### Tuning the minimum direct gap of AlPO4 (P3_121) by biaxial strain in the (11-20) plane

This memo reports a search for the biaxial strain in the (11-20) plane at which AlPO4 (P3_121) has a minimum direct gap of 6.73 eV, to within 0.01 eV. All runs use r2SCAN in VASP 6.6.1. Runs are available only at -2.4, -1.6, -0.8 and 0 %.

At 0 %, the starting point, the result is 6.63 eV. Run one was made at the end of the range and returned too low a value. That leaves settings on one side only. −0.8 % comes next and gives 6.67 eV. Since the last step moved toward the target without reaching it, the next run is at −2.4 %. Result: 6.73 eV. The result meets the target (6.73 eV) within tolerance. Search complete.